Among 9 crystals that contain carbon, we seek one with a minimum direct gap of 3.583 eV ± 0.090 eV, computing candidates in turn with PBE+D3 using CP2K. Previously calculated mean nearest-neighbour distances of the candidates are given below.

| candidate | structure | mean nearest-neighbour distance (Å) |
|---|---|---|
| SiSn3C4 | P-43m | 2.03 |
| CuCSN | R3m | 1.48 |
| SiC | R-3m | 1.76 |
| SrCO3 | Pnma | 1.56 |
| SnCO4 | P2_1 | 1.60 |
| Sn2PbC3 | P3m1 | 2.21 |
| SiPbC2 | P6_3mc | 1.98 |
| Si7SnC8 | P3m1 | 1.90 |
| SiC3 | P3m1 | 1.65 |

The choice is guided by earlier results for crystals that contain carbon: those with a larger mean nearest-neighbour distance mostly have a smaller minimum direct gap.

We start with SiSn3C4, whose minimum direct gap comes out as 1.893 eV.

This is too low, so a crystal with a smaller mean nearest-neighbour distance follows: SiC3 (1.65 Å), giving 3.546 eV.

This is the crystal sought, found after two runs.